Using PBEsol in VASP, I vary the strain along [110] under uniaxial stress until the uniaxial stress of Cu2ZnSnSe4 (I-4) is 0.74 GPa to within 0.10 GPa. I can only run the calculations at -2, -1, +1 and +2 %.

Run 1 at -2 %: -1.45 GPa. So far the result is too low. I know that more stretching needs more tensile stress, so the next setting to try was +1 %. It gave 0.71 GPa. Close enough to 0.74 GPa. Search done.